The task is to find which of 10 crystals that contain sulfur has a band gap of 3.94 eV, within 0.10 eV. The band gap is calculated for one candidate at a time with LDA in VASP. As a guide, the mean atomic mass of each candidate is tabulated below.

\begin{tabular}{lr}
\hline
candidate & mean atomic mass (u) \\
\hline
MgS (zinc blende) & 28.2 \\
SrCdSiS4 (Ama2) & 50.9 \\
CaS (rock salt) & 36.1 \\
LaAgS2 (P4/mmm) & 77.7 \\
CuS (zinc blende) & 47.8 \\
MnS (R-3m) & 43.5 \\
TiSeS (P3m1) & 53.0 \\
H6CSO (P1) & 7.3 \\
SnS2 (CdI2 type) & 60.9 \\
MgS (Imm2) & 28.2 \\
\hline
\end{tabular}

Previous results for crystals that contain sulfur point to an opposing tendency, namely that a higher mean atomic mass mostly accompanies a smaller band gap. This informs the choice.

For CaS, the first candidate, the calculation gave 1.96 eV.

The value lies below the target. The next calculation was for H6CSO, which has a lower mean atomic mass (7.3 u), and the result was 3.94 eV.

The result matches the target of 3.94 eV, so this is the crystal that was looked for. The search took two runs.